This section records a search for the thickness of a film with (11-20) faces at which the ionisation energy of Al2SbP (P3m1) equals 4.99 eV to within 0.02 eV. All runs used PBEsol in the unnamed plane-wave code. The answer has to come from runs at 6.1, 10.2, 14.3 and 18.4 Å, as I cannot run at any other setting.

At 14.3 Å, the first run gives 4.75 eV.

That is too low, and one run does not show which way to go, so I made a second run at 6.1 Å. It gives 5.11 eV.

The target lies between the results at 6.1 Å and 14.3 Å, so I ran 10.2 Å, which lies between them. It gives 4.98 eV.

With this result the search is finished, after three runs in total.